# Adjusting share of C replaced by B to reach a chosen density in Co2C (Pnnm)

The question was at which share of C replaced by B the density of Co2C (Pnnm) came to 7.99 g/cm³, within 0.02 g/cm³. This was answered by PBEsol calculations in the unnamed code. Runs were possible only at 0, 50, 75 and 100 %.

First run at 100 %: 7.80 g/cm³. The result of the first run, made at an end of the range of settings, was too low. That left only the settings on one side. 50 % was tried next and gave 7.99 g/cm³. That met the target within the tolerance. The search was closed after two runs.